## Selecting from films with (001) faces a crystal with a required electron affinity

Which of 12 films with (001) faces has an electron affinity of 1.819 eV, within 0.100 eV? To find out, the electron affinity was calculated for one candidate after another with HSE06@PBE in GPAW. Prior to the calculations reported here, each structure was relaxed with PBE.

The following table shows the band gap of each candidate, which was obtained in earlier calculations.

```
candidate,crystal structure,film,band gap (eV)
SrCaGe(001),Pnma,9.2 Å,0.4
MgF2(001),rutile,6.2 Å,8.4
ZnS2(001),Pa-3,12.0 Å,2.5
Na2SO4(001),Fddd,15.6 Å,6.5
HfSiO4(001),I4_1/a,10.5 Å,6.5
PbTe(001),rock salt,9.8 Å,1.2
LuN(001),rock salt,4.7 Å,1.7
MgCdS2(001),–,"10 Å, Cd at the surface",1.2
SnSe2(001),Fd-3m,5.5 Å,1.4
SiO2(001),P4_32_12,8.8 Å,5.5
RbH(001),rock salt,6.0 Å,3.6
Li2SO4(001),P2_1/c,8.0 Å,7.4
```

Previous results indicate that, for films with (001) faces, those with a larger band gap tend to have a smaller electron affinity. I used this to select the candidates. For the first candidate, PbTe(001), the electron affinity is 3.589 eV. The value is above the target, so the next candidate has a larger band gap. This is SiO2(001) (5.5 eV), which gives 4.021 eV. For SiO2(001) the value went the wrong way, which shows that the band gap does not decide everything. The search carries on from here. Since the result is too high, I moved to MgF2(001), whose band gap is larger at 8.4 eV, and this gives 1.817 eV. This lies close enough to the target of 1.819 eV, so the search ended with this crystal after three runs.